Calculations with PBEsol in VASP tell us at which pressure the change in volume per atom of LiZr2Hf (Pmm2) equals −5.4 % within 0.3 %. The available runs use 1.5, 3, 4.5 and 6 GPa, and nothing lies in between.

We start at 6 GPa and obtain −7.1 %. The search starts at the end of the available range, but the value there is too low. As a result, every remaining candidate lies on one side, and 3 GPa comes next. It yields −3.9 %. A straight line through the last two runs reaches the target at about 4.4 GPa. The nearest available setting is 4.5 GPa, and it gives −5.5 %. This lies within the tolerance, so the search stops after three runs.